Goal: a density of 12.236 g/cm³, within 0.300 g/cm³. Candidates: 9 crystals that contain palladium. Method: PBE in CP2K, one candidate per run.

Each candidate's mean atomic mass is known in advance. It is given below.

```
candidate	structure	mean atomic mass (u)
K4NiPdAs4	C2/m	62.12
Ag2PdH4	I4/mmm	46.60
PdIr	P4/mmm	149.32
Lu3PdPt2Bi3	Imm2	183.16
NiPdSi4	R-3m	46.24
Sc2PdPtBi2	R3m	134.90
NiPdGe2	Pmn2_1	77.59
PdAs2	Pa-3	85.42
Pd2SiGe	P4mm	78.39
```

Earlier results for crystals that contain palladium help here. In these, the density is mostly higher when the mean atomic mass is higher. Start with Pd2SiGe. The result is 8.381 g/cm³. That is too low. So a crystal with a higher mean atomic mass is next: Sc2PdPtBi2, with 134.90 u. It gives 9.584 g/cm³. Below the target. The next candidate, Lu3PdPt2Bi3, has a higher mean atomic mass of 183.16 u. It gives 12.175 g/cm³. This crystal matches the target. The search ends.